Calculations with r2SCAN in VASP 6.6.1 determine the biaxial strain in the (001) plane that brings the volume per atom of YSc3In2N6 (Amm2) to 12.121 Å³ within 0.020 Å³. The available settings are limited to -3.6, -2.4, -1.2 and 0 %.

First run at 0 % gives 12.470 Å³. As stretching a crystal usually gives it more volume, a value that is too high points to -2.4 %. That run gives 12.125 Å³. That matches 12.121 Å³ within tolerance, and the search stops here, after two runs.